I am looking for a crystal among 11 crystals that contain aluminium whose Young's modulus is 58.1 GPa, within 6.0 GPa. Each candidate is calculated in turn with PBE in the unnamed code.

Earlier calculations provide the formation energy for all candidates, listed here.

| candidate | formation energy (eV/atom) |
|---|---|
| ZnAlGaSe4 (I-4) | -0.7399 |
| AlInSbP (R3m) | -0.2398 |
| AlBiO3 (cubic perovskite) | -1.9773 |
| AlInPt5 (P4/mmm) | -0.4686 |
| AlGa2In2Sb5 (R3m) | -0.1245 |
| Zn4AlInO7 (P6_3/mmc) | -1.7358 |
| Zn2AlGaIn2O8 (R3m) | -1.8080 |
| LiAl2Co (Heusler) | -0.3804 |
| AlNi2O4 (spinel) | -1.4686 |
| Al9Ru2 (P2_1/c) | -0.3724 |
| YAlInN3 (P-3m1) | -0.6700 |

Earlier results for crystals that contain aluminium show that those with a higher formation energy mostly have a lower Young's modulus. This guides the choice of the next candidate.

YAlInN3 is calculated first and gives 213.6 GPa. Since the value is too high, a higher formation energy is needed. AlGa2In2Sb5 has -0.1245 eV/atom and gives 58.6 GPa. The search is complete after two runs, since this crystal is the one that was looked for.